Which of 13 crystals that contain titanium has a maximum zone-centre phonon frequency without LO shift of 270.8 cm⁻¹, within 30.0 cm⁻¹? We calculate the maximum zone-centre phonon frequency without LO shift one candidate at a time with PET-OMAD-S in UPET 0.3.1. The following table gives the known mean atomic mass for each candidate.

```
candidate           mean atomic mass (u)
ZrHf2TiSi4 (Pmm2)                  76.05
Ti2CuRu (P4/mmm)                   65.09
TiB12C2 (R-3m)                     13.44
TiWO5 (I4mm)                       44.53
Ti3NbSi2Ge2 (Pmm2)                 54.74
ZrTiC2 (P-6m2)                     40.78
TiMo3N4 (P-6m2)                    48.97
Ti4Mo4C5 (Cm)                      48.87
TiNbMo2 (P2/m)                     83.17
TiH2 (fluorite)                    16.63
Hf3Ti2TaN6 (C2/m)                  74.68
TiTaNbC3 (I4mm)                    59.63
TiCuRuW (P4mm)                     99.08
```

The search relies on earlier results for crystals that contain titanium, in which a higher mean atomic mass mostly comes with a lower maximum zone-centre phonon frequency without LO shift.

Our first calculation, for Ti3NbSi2Ge2, yields a maximum zone-centre phonon frequency without LO shift of 412.0 cm⁻¹. We are above the target and move to a higher mean atomic mass: Ti2CuRu, at 65.09 u, yields 315.3 cm⁻¹. The linear estimate through the last two points is a mean atomic mass of 69.85 u. The nearest candidate still open is Hf3Ti2TaN6, with 74.68 u. The result is 618.4 cm⁻¹. Against the rule of thumb, Hf3Ti2TaN6 takes us further from the target. The mean atomic mass is clearly not all that counts, and we go on. To bring the value down, we take TiCuRuW, a crystal with a higher mean atomic mass of 99.08 u. The result is 273.9 cm⁻¹. This is the crystal in question, and the search ends after four runs.